Search over 13 crystals that contain chromium for a mean nearest-neighbour distance of 2.544 Å, to within 0.030 Å. Calculations: LDA in SIESTA, one crystal at a time. Known mean atomic mass for all candidates:

| candidate | mean atomic mass (u) |
|---|---|
| NbVCr2O8 (Pmmm) | 31.3 |
| Li4Cr3NiO8 (R-3m) | 23.2 |
| CrWO6 (P4cc) | 41.5 |
| CrMo2N3 (P-3m1) | 47.7 |
| MnCr3Se4 (P2/m) | 65.9 |
| CrCdS2 (R3m) | 57.1 |
| Cr2SiGeTe6 (R3) | 97.0 |
| HfCrSb2 (P-3m1) | 118.5 |
| CrN (WC type) | 33.0 |
| Cr2Ag6BrClO8 (P4mm) | 55.3 |
| CrSi2 (P6_422) | 36.1 |
| CrAs (NiAs type) | 63.5 |
| Cr2CuAgO4 (C2/m) | 42.4 |

Earlier results for crystals that contain chromium show that those with a higher mean atomic mass mostly have a larger mean nearest-neighbour distance. Used this to choose the next candidate.

Started with CrAs. Its mean nearest-neighbour distance comes out at 2.468 Å.

Too low, so next a crystal with a higher mean atomic mass: MnCr3Se4 (mean atomic mass 65.9 u), which gives 2.538 Å.

This is the crystal sought (target 2.544 Å). Search stopped after two runs.